Which of the crystals that contain oxygen reaches the wanted band gap

The question here is which of 10 crystals that contain oxygen has a band gap of 3.3 eV, within 0.1 eV. The band gap was calculated with TPSS in VASP, for one candidate at a time. Before these calculations, the structures were relaxed with a different method, PBEsol. The following table gives the known mean atomic mass of each candidate.

| candidate | mean atomic mass (u) |
|---|---|
| K3Mo2IO7 (P6_3/mmc) | 42.16 |
| Ag3AsO4 (P-43n) | 57.82 |
| Nb2Cd2O7 (Fd-3m) | 47.51 |
| K3Mo2ClO7 (P6_3/mmc) | 35.13 |
| PbO2 (Pbcn) | 79.73 |
| Mg3Sn2O5 (I4/mmm) | 39.03 |
| Ti2SnO (Cmmm) | 57.61 |
| SnSiO3 (R-3) | 38.96 |
| CsGaSeO (Pmm2) | 74.40 |
| K3Mo2BrO7 (P6_3/mmc) | 38.55 |

The choice is guided by earlier results for crystals that contain oxygen: those with a higher mean atomic mass mostly have a smaller band gap. The first candidate is CsGaSeO, whose band gap comes out as 0.0 eV. Since the result is too low, we moved to a lower mean atomic mass and calculated K3Mo2BrO7 (38.55 u), obtaining 3.3 eV. This crystal satisfies the target of 3.3 eV, which ends the search.